Solution: choosing the pressure that gives Hf3GeO8 (Pmm2) its wanted minimum direct gap

Using HSE06@PBE in GPAW 26.7.0, runs at several settings of pressure are made until the minimum direct gap of Hf3GeO8 (Pmm2) lies within 0.02 eV of 3.83 eV. The crystal structures were relaxed beforehand with another method, PBEsol. At settings other than 0, 3, 6 and 12 GPa, no runs are possible.

To begin, 0 GPa is tried, giving 3.64 eV. Result of the first run: too low, at an extreme setting. That leaves the settings on one side only. Next: 3 GPa, which gives 3.74 eV.

From the last two runs, a linear estimate gives about 5.7 GPa. Of the settings available, 6 GPa is nearest: 3.83 eV. That result is close enough to the target of 3.83 eV, and the search stops after three runs.